Screening films that contain molybdenum by density of states near the Fermi level

Calculations with r2SCAN in the unnamed plane-wave code are run on 12 films that contain molybdenum, one after the other, until one has a density of states near the Fermi level of 0.54 states/eV per atom within 0.02 states/eV per atom. The table below lists the mean nearest-neighbour distance of each candidate from earlier calculations.

```
candidate,crystal structure,film,mean nearest-neighbour distance (Å)
TiMo2Si6(001),C222,19.5 Å,2.5034
Ag2Mo3(100),C2/m,20.4 Å,2.5577
HfMoCN(11-20),P3m1,4.5 Å,2.0777
Nb2Mo9(111),–,"10 Å, Nb at the surface",2.6409
VMoN2(11-20),P-6m2,4.2 Å,1.9905
RuMo(11-20),WC type,6.8 Å,2.5825
TaMoN(101),P4/nmm,5.7 Å,2.1042
WMo5(100),P2/m,8.1 Å,2.5729
TiMoN(100),Imma,6.2 Å,2.0130
CoMo2S4(001),C2/m,10.8 Å,2.2654
MoB4(110),Immm,12.6 Å,1.8351
TaWMo2(010),Cmm2,9.1 Å,2.7075
```

In earlier results for films that contain molybdenum, mean nearest-neighbour distance and density of states near the Fermi level mostly rise together. We pick candidates with this in mind.

The search begins with WMo5(100). The calculated density of states near the Fermi level is 0.73 states/eV per atom. The value is above the target, so we pick a smaller mean nearest-neighbour distance. CoMo2S4(001) has 2.2654 Å and gives 0.69 states/eV per atom. This is too high. A crystal with a smaller mean nearest-neighbour distance is next: HfMoCN(11-20), with 2.0777 Å. It gives 0.69 states/eV per atom. The result exceeds the target. We move to MoB4(110), with a smaller mean nearest-neighbour distance of 1.8351 Å, and get 0.20 states/eV per atom. The linear estimate for the mean nearest-neighbour distance is about 2.0034 Å. TiMoN(100) comes closest among the remaining candidates, at 2.0130 Å. Result: 0.67 states/eV per atom. A straight line through the last two results puts the target at a mean nearest-neighbour distance of about 1.9638 Å. Of those left, VMoN2(11-20) is nearest, with 1.9905 Å. It gives 0.55 states/eV per atom. This crystal is the one that was looked for.